In this exercise, the electronic permittivity of 10 crystals that contain titanium is calculated one candidate at a time, using r2SCAN+D3(BJ) in the unnamed plane-wave code, until one comes within 0.10 of 2.99.

Earlier calculations give the band gap of each candidate, as listed in the table below.

```
candidate                  band gap (eV)
TiO2 (P6_222)                      3.928
TiZn2SnO6 (R3)                     3.223
CdTiO3 (R3c)                       3.054
MgTiO3 (cubic perovskite)          2.515
TiO2 (I4_1/amd)                    2.522
TiZnF6 (R-3)                       4.582
TiGeO4 (P6_3mc)                    4.874
SrMgTi2O6 (Fm-3m)                  2.389
TiO2 (P4_2/mnm)                    2.228
MgTiO3 (R3c)                       3.904
```

Earlier results for crystals that contain titanium show that those with a larger band gap mostly have a lower electronic permittivity, and we use this to guide the choice.

First, TiGeO4 is calculated, giving an electronic permittivity of 2.51. The value lies below the target, and the next choice is therefore TiZnF6, with a smaller band gap of 4.582 eV. Its result is 2.60. A straight line through the last two results puts the target at a band gap of about 3.317 eV. Of the remaining candidates, TiZn2SnO6 comes nearest (3.223 eV), and it gives 4.83. The value lies above the target, and the next choice is therefore TiO2 (P6_222), with a larger band gap of 3.928 eV. Its result is 3.39. After four runs, the search stops without a match. Judging by the results so far and the rule that guided the search, the crystal we want should have a band gap between 3.928 eV and 4.582 eV, but none of the untried candidates falls in that range. The closest result was that of TiZnF6, at 2.60.